Screening sheets that contain hafnium for a target ionisation energy

Which of 10 sheets that contain hafnium has an ionisation energy of 6.60 eV, within 0.05 eV? The ionisation energy is calculated with r2SCAN+D3(BJ) in the unnamed plane-wave code, one candidate at a time. Each candidate's mean nearest-neighbour distance, known from earlier calculations, is shown in the table.

| candidate | form | mean nearest-neighbour distance (Å) |
|---|---|---|
| HfSnSeS3 | single layer | 2.5714 |
| ZrHfSn2S8 | 2 layers | 2.5404 |
| HfW2O8 | 3 layers | 1.7899 |
| Hf3Se5S | 2 layers | 2.6220 |
| Hf3SeS5 | single layer | 2.5513 |
| Hf3SnSe2S6 | single layer | 2.5682 |
| Hf2Te3S | single layer | 2.7018 |
| ZrHf2TiS8 | single layer | 2.4977 |
| HfSn3S8 | single layer | 2.5647 |
| Zr3Hf2S10 | 2 layers | 2.5505 |

Earlier results for sheets that contain hafnium show that those with a larger mean nearest-neighbour distance mostly have a lower ionisation energy. This guides the choice. For Hf2Te3S, the first candidate, the ionisation energy is 4.82 eV. Below target, so the search moves to a smaller mean nearest-neighbour distance: ZrHf2TiS8 at 2.4977 Å gives 6.57 eV. The search ends here, after two runs: this crystal meets the target, 6.60 eV.